Target: a bulk modulus of 152.5 GPa, within 7.0 GPa, among 11 crystals of space group Cmmm. Calculations are PBE in GPAW, one candidate per run. Here is the volume per atom of each candidate, as known from earlier work:

| candidate | volume per atom (Å³) |
|---|---|
| YSc2InN4 | 12.67 |
| Na2YTe2F | 28.86 |
| TiGeO4 | 10.27 |
| ReW | 15.56 |
| HfW | 18.48 |
| Ta3Nb | 18.25 |
| Cs4HI2F | 43.91 |
| Zr3GeO8 | 12.16 |
| TaVAl6 | 15.46 |
| TiSnO4 | 11.60 |
| Sr3CaSe4 | 30.08 |

Among crystals of space group Cmmm, a larger volume per atom has mostly gone with a lower bulk modulus in earlier results, so I let that guide the choice.

Starting with Na2YTe2F, I get a bulk modulus of 35.7 GPa. Too low. I moved to TaVAl6, whose volume per atom is smaller (15.46 Å³), and got 126.1 GPa. The last two results point, along a straight line, to a volume per atom near 11.55 Å³. I ran TiSnO4, whose volume per atom is 11.60 Å³, and got 192.9 GPa. A straight line through the last two results puts the target at a volume per atom of about 13.93 Å³. Among those left, YSc2InN4 comes nearest (12.67 Å³), and it gives 178.4 GPa. Stopping the search. By the guiding rule and what I have computed, the volume per atom of the crystal I am after should sit between 12.67 Å³ and 15.46 Å³. None of the remaining candidates lies there. Closest so far: YSc2InN4, at 178.4 GPa.